## Biaxial strain in the (010) plane and the mean nearest-neighbour distance of ZrMo3S8 (Imm2)

Calculations with r2SCAN+D3(BJ) in VASP were used to find at which biaxial strain in the (010) plane the mean nearest-neighbour distance of ZrMo3S8 (Imm2) came to 2.425 Å, within 0.001 Å. The settings open to the runs were limited to -2, -1, 0, +1 and +2 %.

At +1 %, the first result was 2.432 Å.

The last value was too high. The next setting, 0 %, was taken from the side indicated by the fact that stretching a crystal usually moves its atoms apart, and the run gave 2.425 Å. Since this lay within the tolerance, the search was complete.